Target surface energy: a search among films with (11-20) faces

Goal: find among 10 films with (11-20) faces one with a surface energy of 1.86 J/m² within 0.05 J/m². Candidates are calculated one after another using PBEsol in GPAW. Known mean nearest-neighbour distances from earlier calculations, listed by candidate:

```
candidate         crystal structure    film  mean nearest-neighbour distance (Å)
Ga2SbAs(11-20)                  R3m   4.2 Å                                2.470
NbGaC2(11-20)                 P-3m1   7.0 Å                                2.004
Mg2AsI(11-20)                   R3m   4.4 Å                                2.563
In2AsP(11-20)                   R3m  10.6 Å                                2.551
PtTe2(11-20)              CdI2 type   4.1 Å                                2.548
Ga13C2(11-20)                  R-3m   7.6 Å                                2.188
NbS(11-20)                  WC type   6.5 Å                                2.443
Cs2O(11-20)                    R-3m   4.1 Å                                2.614
AlInTeC(11-20)                  R3m   7.2 Å                                2.202
Cd2HgSeS2(11-20)               P3m1   8.4 Å                                2.495
```

Known trend for films with (11-20) faces: as mean nearest-neighbour distance rises, surface energy mostly falls. The choice of candidates follows this.

The search starts with Mg2AsI(11-20), which gives 0.32 J/m².

Too low. So the next pick has a smaller mean nearest-neighbour distance. NbGaC2(11-20), with 2.004 Å, gives 1.89 J/m².

The target was 1.86 J/m². This crystal meets it. No further candidates are needed.